The task is to find, among 9 crystals of space group R-3, a crystal with a band gap of 2.97 eV, within 0.20 eV. The band gap is computed for one candidate after another, using r2SCAN+rVV10 in VASP. Before these calculations, all structures had been relaxed with PBEsol.

For all candidates, the mean atomic mass is known in advance. The values are as follows.

```
candidate	mean atomic mass (u)
La2PtGeO6	64.15
Ba2TaBiO6	76.06
SeICl	80.44
Li8GeO6	14.94
Li8SnO6	18.01
Li8PbO6	23.91
MgAg2C2O6	32.73
MnSnO3	44.33
YAl3O6	26.58
```

Among crystals of space group R-3, a higher mean atomic mass mostly goes with a smaller band gap. This is known from earlier results. It helps us choose the next candidate.

A first calculation for Li8SnO6 yields a band gap of 4.83 eV. That value is too high. A higher mean atomic mass should help, so we try MnSnO3 (44.33 u). The result is 0.74 eV. We draw a straight line through the last two results. It reaches the target near a mean atomic mass of 29.98 u. The closest candidate left is MgAg2C2O6 (32.73 u), which gives 1.87 eV. From the last two points, a straight line predicts a mean atomic mass of roughly 21.44 u. The nearest remaining crystal is Li8PbO6, with 23.91 u. It yields 3.06 eV. The result agrees with the target 2.97 eV within the tolerance. The search ends with this crystal after four runs.